On the pressure required for a prescribed minimum direct gap of ScAlGa2O6 (Cm)

The aim is to identify the pressure for which ScAlGa2O6 (Cm) exhibits a minimum direct gap of 5.091 eV within 0.030 eV. The calculations employ GLLB-SC as implemented in GPAW. Structural relaxation preceded the present calculations and was carried out with PBE. Runs could be performed exclusively at 0, 2.5, 5 and 10 GPa, and no intermediate settings were considered.

We begin at 10 GPa, which gives 5.721 eV.

A result that is too high at the outermost setting leaves only one direction open. The subsequent run therefore used 5 GPa, for which the value was 5.416 eV.

From a linear estimate through the last two points, the target is expected near -0.3 GPa. We therefore run at 0 GPa, the closest available setting, and obtain 5.086 eV.

The value thus meets the target of 5.091 eV within the stated tolerance, and the search ends here after three runs.